**Crystals that contain arsenic screened for shear modulus**

The task is to find which of 11 crystals that contain arsenic has a shear modulus of 21.4 GPa, within 0.7 GPa. The shear modulus is calculated for one candidate at a time with MACE-MPA-0+D3(BJ) in MACE.

Values of mean nearest-neighbour distance for each candidate, from earlier calculations, are listed below.

```
candidate	mean nearest-neighbour distance (Å)
GaIn4As5 (R3m)	2.595
AlIn3B2As4P2 (C2)	2.318
Ga2In2SbAs3 (Pm)	2.531
Na3AsS4 (I-43m)	2.435
BaHfAs2O8 (P-3m1)	1.831
AlGa5As6 (C222)	2.454
Ga4Sb2AsP (Pm)	2.461
Ge2AsP (Cm)	2.402
Mg3AsP (Cmme)	2.573
Ba2Ca2BiAsS (I4mm)	2.960
Y2AsPO8 (I-4m2)	1.746
```

Earlier results for crystals that contain arsenic show that those with a larger mean nearest-neighbour distance mostly have a lower shear modulus. This guides the choice of candidates. The search starts with Ga2In2SbAs3, which gives 24.2 GPa. Since the value is above the target, GaIn4As5 is chosen next for its larger mean nearest-neighbour distance of 2.595 Å. It yields 21.1 GPa. The crystal therefore matches the target, and no further candidates are needed.